### Finding the pressure that gives GeSnN2 (R-3m) a wanted mean nearest-neighbour distance

Calculations with PBE in CP2K are used to determine the pressure at which the mean nearest-neighbour distance of GeSnN2 (R-3m) comes to 2.3292 Å, within a tolerance of 0.0020 Å. The calculations, however, can only be carried out at 0, 2.5, 5 and 7.5 GPa, and at no other settings.

The first run, at 0 GPa, gives 2.3406 Å. The result up to this point is too high. It is known that pressure usually brings the atoms closer together, so the setting has to be shifted accordingly, and with 5 GPa the calculation gives 2.3170 Å.

A linear estimate from the last two runs places the target at roughly 2.4 GPa, so the next run is at the nearest available setting, 2.5 GPa. It gives 2.3283 Å. This meets the target of 2.3292 Å within the tolerance, and so the search is finished.